Using UPET with PET-OMat-S, we vary the pressure for Ti2Ta2NbC5 (R3m) until its lattice parameter a comes to 3.126 Å, within 0.001 Å. The available runs cover 0, 1.5, 3 and 4.5 GPa and no other settings.

We start at 0 GPa and obtain 3.137 Å.
So far the result is too high. It is known that pressure usually shortens the lattice parameters. This points to 3 GPa as the next setting, which yields 3.126 Å.
With this, the target is met and the search is complete.